**Be4Te3Se (P-4m2): steering its isotopically pure lattice thermal conductivity at 300 K with the pressure**

For Be4Te3Se (P-4m2), the goal is an isotopically pure lattice thermal conductivity at 300 K of 82.92 W/(m K), with a tolerance of 0.50 W/(m K). The setting to vary is the pressure, and each run is a PET-OMAD-S calculation in UPET. The available runs cover 0, 2, 4 and 6 GPa and nothing in between.

We start at 0 GPa and obtain 66.84 W/(m K).

With the first run at an extreme setting already falling short, the search can move in one direction only. It continues with 4 GPa and obtains 83.08 W/(m K).

This result falls inside the tolerance, and the search stops here.

Between the runs, interpolation puts the exact value of 82.92 W/(m K) at about 3.96 GPa.